The target is a band gap of 0.227 eV for AlIn6As3P4 (R3m), with a tolerance of 0.006 eV. The setting varied is the strain along [0001] under uniaxial stress. Each run uses LDA in SIESTA. Calculations are available only at -0.5, 0, +0.5 and +1 %.

A first calculation at +0.5 % yields 0.192 eV. The value so far is below the target. The direction of change is not yet known. A second run at +1 % gives 0.153 eV. A straight line through the last two runs reaches the target at about +0.05 %. The nearest available setting is 0 %. It gives 0.229 eV. The target of 0.227 eV is reached within the tolerance. The search ends after three runs.